Finding the biaxial strain in the (0001) plane that gives CdSe (wurtzite) a chosen mean nearest-neighbour distance

The question is at which biaxial strain in the (0001) plane the mean nearest-neighbour distance of CdSe (wurtzite) reaches 2.6353 Å, within 0.0010 Å. Calculations with vdW-DF-C09 in SIESTA answer it. Only the settings -0.75, 0, +0.75 and +1.5 % are available for runs.

Starting at 0 % gives a value of 2.6283 Å. The value so far is too low. It is known that stretching a crystal usually moves its atoms apart. The next setting is chosen on the side this points to. That setting is +1.5 %. It gives 2.6430 Å. A linear estimate from the last two runs puts the target near +0.71 %. The run is made at +0.75 %, the closest setting. The result is 2.6353 Å. This is close enough to the target. No further runs are needed.

Every run is listed in the table that follows. The rows keep the order in which the runs were made.

```
strain (%),mean nearest-neighbour distance (Å)
0,2.6283
1.5,2.6430
0.75,2.6353
```